Question: which of the 11 crystals that contain magnesium has a transverse speed of sound of 2.5 km/s, within 0.1 km/s? The transverse speed of sound is calculated with PBEsol in the unnamed code, one candidate at a time.

The mean atomic mass of each candidate is already known:

```
candidate      structure  mean atomic mass (u)
Mg2Zn2CdSe5         Imm2                  68.7
SrMgGe             P-6m2                  61.5
CaMg2ZnCd2Se6         Cm                  71.1
Mg2GeSnAsP3           P1                  51.0
MgNi2Ge          Heusler                  53.6
NaMgAs            P4/nmm                  40.7
MgZn2O3           P6_3mc                  33.8
MgZnAl2Ga2O8        Imm2                  29.4
MgZn5S6             Pmm2                  45.3
Mg2GaAgSe4         I-42m                  67.8
MgGeO3               R-3                  29.0
```

Among crystals that contain magnesium, a higher mean atomic mass has mostly gone with a lower transverse speed of sound in earlier results. The choice of candidate follows this trend.

Run 1, MgGeO3: 4.5 km/s. Since the last result is too high, the next candidate has a higher mean atomic mass: SrMgGe, at 61.5 u, giving 2.5 km/s. This crystal is the one sought, and the search ends.